Candidates among crystals that contain fluorine for a wanted minimum direct gap

The question was which of these 14 crystals that contain fluorine has a minimum direct gap of 3.66 eV, give or take 0.20 eV. I ran the candidates one by one with LDA in VASP 6.6.1. The structures were relaxed first, with PBEsol. These calculations used them as they were. The table lists the mean atomic mass of each candidate. These values were known beforehand.

| candidate | mean atomic mass (u) |
|---|---|
| BaCdAsF (P4/nmm) | 85.92 |
| MgHfF6 (R-3) | 39.60 |
| Ba3Sc2O5F2 (I4/mmm) | 51.66 |
| LaOF (R-3m) | 57.97 |
| YOF (R-3m) | 41.30 |
| NaIO2F2 (Cmcm) | 36.65 |
| PbClF (P4/nmm) | 87.22 |
| NaAsF6 (Fm-3m) | 26.49 |
| KBe2BO3F2 (R-3c) | 17.10 |
| SnF2 (P4_12_12) | 52.24 |
| RbBe2BO3F2 (R32) | 22.26 |
| BaIF (P4/nmm) | 94.41 |
| MgTiF6 (R-3) | 23.27 |
| InOF (R-3m) | 49.94 |

The choice follows a trend seen for crystals that contain fluorine: where the mean atomic mass is higher, the minimum direct gap is mostly smaller.

The first candidate was MgHfF6. Its minimum direct gap came out at 7.29 eV. That is too high, so I picked a crystal with a higher mean atomic mass: BaIF, at 94.41 u. It gave 3.68 eV. That matches 3.66 eV within the tolerance. This is the one. It took two runs.